# Tuning the density of Ca2PI (R-3m) by adjusting the biaxial strain in the (11-20) plane

The question here is at which biaxial strain in the (11-20) plane the density of Ca2PI (R-3m) reaches 3.60 g/cm³, within 0.01 g/cm³. We answer it with PET-OMat-S+D3(BJ) calculations in UPET 0.3.1. The available settings for this search are -2.4, -1.6, -0.8 and 0 %, so the answer has to be taken from these alone.

Starting at 0 %, we obtain 3.47 g/cm³. Because stretching a crystal usually lowers its density, a result that is too low tells us which side of the range to try next. We therefore choose -1.6 % and obtain 3.56 g/cm³. Based on a linear estimate through the last two runs, the target should lie at about -2.31 %. At -2.4 %, the nearest available setting, the result is 3.60 g/cm³. This is within the tolerance of the target, so the search ends here.